### Setting the pressure to get the target lattice parameter c for K2TeOF4 (Cmcm)

The question was what pressure brings the lattice parameter c of K2TeOF4 (Cmcm) to 5.920 Å, give or take 0.040 Å. I searched for the answer with PBEsol in Quantum ESPRESSO. Any run I do has to be at one of 0, 5, 10 and 20 GPa, as no other settings are possible.

The first calculation was at 0 GPa. It came out at 6.621 Å.

The last result was too high, and since pressure usually shortens the lattice parameters, 10 GPa was the sensible next setting. That run gave 6.201 Å.

From a linear estimate based on the last two results, the target should lie near 16.7 GPa. I ran the closest available setting, 20 GPa, and got 5.896 Å.

That falls within the tolerance, so I did not need further runs. It took three runs in all.